# Finding the biaxial strain in the (001) plane that gives BaSrTi2O6 (I4mm) a chosen in-plane stress

For BaSrTi2O6 (I4mm), the in-plane stress should reach 3.3 GPa, within 0.8 GPa. The biaxial strain in the (001) plane needed is found with r2SCAN in VASP. The choice is limited to -2.4, -1.2, +1.2 and +2.4 %, since runs are possible only there.

A first run at -1.2 % yields -4.0 GPa.
The value so far is too low. Since more stretching needs more tensile stress, the next setting is +2.4 %, which gives 7.4 GPa.
A straight line through the last two runs reaches the target at about +1.1 %. The nearest available setting, +1.2 %, gives 3.8 GPa.
That is close enough to 3.3 GPa. The search needed three runs in all.

For reference, the runs are listed below in the order they were made.

| strain (%) | in-plane stress (GPa) |
|---|---|
| -1.2 | -4.0 |
| 2.4 | 7.4 |
| 1.2 | 3.8 |